**Searching among crystals that contain germanium for a chosen minimum direct gap**

This section searches 14 crystals that contain germanium for one with a minimum direct gap of 6.4 eV, to within 0.2 eV. Candidates are calculated one at a time with GLLB-SC in GPAW. The crystal structures were not relaxed with the method used for the properties but, in a preceding step, with PBEsol. The table below lists the candidates together with their mean atomic mass, which is already known.

```
candidate  structure  mean atomic mass (u)
GeSe             R3m                 75.80
Hf3Ge3N8         P-6                 61.82
TiSi4GeN8      F-43m                 24.64
Ge3N4           P31c                 39.13
K2BaGeO4         I-4                 44.02
Ge3N4          I-43d                 39.13
Ti2GeO6         C222                 29.37
GeSnO4        P2_1/c                 42.56
Si3Ge3N8         P-6                 29.59
SiGeN2O           Cm                 28.95
Si3GeO8         Pmmm                 23.74
Fe2GeSeS2         Pc                 54.57
Si4Ge5Sn          Cm                 59.42
SrAlGeH         P3m1                 47.06
```

The choice was guided by a trend seen in earlier results for crystals that contain germanium, namely that a higher mean atomic mass mostly comes with a smaller minimum direct gap.

The search begins with Ge3N4 (P31c), for which the calculation gives 3.8 eV. Since the result lies below the target, the next candidate should have a lower mean atomic mass. This is Si3GeO8, with 23.74 u, and its calculation gives 6.5 eV. This crystal is therefore the one that was sought, found after two runs.